Using VASP 6.6.1 with PBEsol, 10 films that contain aluminium are screened one at a time for an ionisation energy of 5.71 eV, within 0.03 eV. From earlier calculations, the band gap of each candidate is:

```json
[
  {"candidate": "AlInSbAs(11-20)", "crystal structure": "P3m1", "film": "10.8 Å", "band gap (eV)": 0.894},
  {"candidate": "ZnAlAsSe(11-20)", "crystal structure": "R3m", "film": "6.0 Å", "band gap (eV)": 0.977},
  {"candidate": "AlIn2As3(100)", "crystal structure": "Imm2", "film": "6.3 Å", "band gap (eV)": 0.367},
  {"candidate": "ScAl2InO6(10-10)", "crystal structure": "P-3m1", "film": "11.2 Å", "band gap (eV)": 1.891},
  {"candidate": "AlB3P2N2(010)", "crystal structure": "Cm", "film": "6.1 Å", "band gap (eV)": 0.816},
  {"candidate": "AlInO3(11-20)", "crystal structure": "R3m", "film": "6.5 Å", "band gap (eV)": 1.691},
  {"candidate": "GaAlAs2(11-20)", "crystal structure": "P3m1", "film": "4.0 Å", "band gap (eV)": 1.863},
  {"candidate": "AlBN2(11-20)", "crystal structure": "P3m1", "film": "8.6 Å", "band gap (eV)": 2.713},
  {"candidate": "AlP(110)", "crystal structure": "zinc blende", "film": "9.7 Å", "band gap (eV)": 0.907},
  {"candidate": "AlAgO2(10-10)", "crystal structure": "P6_3/mmc", "film": "10.0 Å", "band gap (eV)": 1.187}
]
```

For films that contain aluminium, earlier results link a larger band gap to a higher ionisation energy in most cases. The choice of candidates follows that trend. AlInO3(11-20) was calculated first and gives 6.56 eV. That is too high, so a crystal with a smaller band gap is next: AlIn2As3(100), with a band gap of 0.367 eV. It gives 5.08 eV. On a linear estimate, the target corresponds to a band gap of about 0.931 eV. Running AlP(110), the closest remaining candidate at 0.907 eV, gives 5.72 eV. Target of 5.71 eV met. This crystal is the one the search was after.